Pressure as a control on the mean nearest-neighbour distance of Zn4PbSe5 (I4/mmm)

Which pressure gives Zn4PbSe5 (I4/mmm) a mean nearest-neighbour distance of 2.601 Å, within 0.002 Å? We answer this with PBE calculations in VASP. We restrict the search to 0, 1.5, 3 and 4.5 GPa, since these are the only settings at which a run is possible.

A first calculation at 0 GPa gives 2.627 Å. The last value is too high, and pressure usually brings the atoms closer together. So we step to 1.5 GPa, where the calculation returns 2.614 Å.

A straight line through the last two runs reaches the target at about 3.0 GPa. The nearest available setting is 3 GPa, which gives 2.602 Å. We are now within the tolerance, so no further run is needed. The search takes three runs in total.